Searching among crystals that contain gold for a given Young's modulus

Which of 10 crystals that contain gold reaches a Young's modulus of 36.77 GPa, within 1.00 GPa? To answer this, the Young's modulus is calculated with PET-OMat-S in UPET, one candidate after another.

The table below gives the volume per atom of the candidates, taken from earlier calculations.

| candidate | volume per atom (Å³) |
|---|---|
| In2CuAuSn6 (C2) | 25.33 |
| Mg6AuPd (P4/mmm) | 19.00 |
| CoCu2Au3Sn6 (P-3m1) | 21.03 |
| Cs4AuRhC4 (P-3m1) | 30.30 |
| Cu2Au3Pd2Si3 (P2/m) | 15.79 |
| Au7Pt (Fm-3m) | 17.58 |
| Ag3AuCl4 (I4/mmm) | 22.23 |
| CuAg3Au2Sn2 (Amm2) | 18.74 |
| InAuSn (half-Heusler) | 25.55 |
| MnAu5 (Cmmm) | 17.48 |

For crystals that contain gold, earlier results indicate that a larger volume per atom mostly comes with a lower Young's modulus. This relation is used to direct the search.

1. Starting with CoCu2Au3Sn6, the calculation gives a Young's modulus of 62.87 GPa.
2. The result is too high, so a candidate with a larger volume per atom is needed, and In2CuAuSn6, at 25.33 Å³, gives 36.48 GPa.

This time the result, 36.48 GPa for In2CuAuSn6, meets the target, and two runs were needed in all.